At which biaxial strain in the (001) plane does the band gap of SnSiO4 (Cmmm) reach 2.32 eV, to within 0.02 eV? Calculations with PBE in the unnamed plane-wave code answer the question. The available runs cover -3, -2, -1 and 0 % and nothing in between.

Starting from 0 %, the calculation gives 1.83 eV.

The search began at one boundary of the settings, where the value proved too low. Moving to the only side left, it tries -2 % and finds 2.15 eV.

Treating the change between the last two runs as linear, we expect the target near -3.1 %. The run at -3 %, the nearest available, gives 2.32 eV.

With the target reached within the tolerance, no further runs are needed. In total the search took three runs.